Question: which of 14 crystals that contain zinc has a minimum direct gap of 0.523 eV, within 0.080 eV? The minimum direct gap is calculated for one candidate at a time, with PBEsol in VASP 6.6.1. The mean atomic mass, already known, is listed for each candidate:

| candidate | mean atomic mass (u) |
|---|---|
| Zn2Pb2TeSe3 (Pm) | 114 |
| TiZnO3 (I4/mcm) | 32 |
| BaZn2AsP (P3m1) | 75 |
| ZnBeSe2 (R3m) | 58 |
| Zn4Te2SeS (R3m) | 78 |
| ZnCdSi2O6 (R3) | 33 |
| Zn4HgSe2S3 (Cm) | 72 |
| ZrZnCu2Se4 (I-42m) | 75 |
| MgZn4Cd3O8 (Cm) | 47 |
| ZnCS3 (R-3c) | 35 |
| Mg7ZnSe8 (Cmmm) | 54 |
| ZnPdF6 (R-3) | 36 |
| Zn5HgTe4Se2 (P3m1) | 100 |
| ZnSiCS (R3m) | 34 |

Guide for the choice: in earlier results for crystals that contain zinc, a higher mean atomic mass mostly comes with a smaller minimum direct gap.

1. Starting with Mg7ZnSe8, the minimum direct gap comes out at 1.202 eV.
2. Since the value is too high, a crystal with a higher mean atomic mass is chosen next. This is BaZn2AsP, with 75 u, and it gives 0.472 eV.

This crystal fits the target, and the search ends after two runs.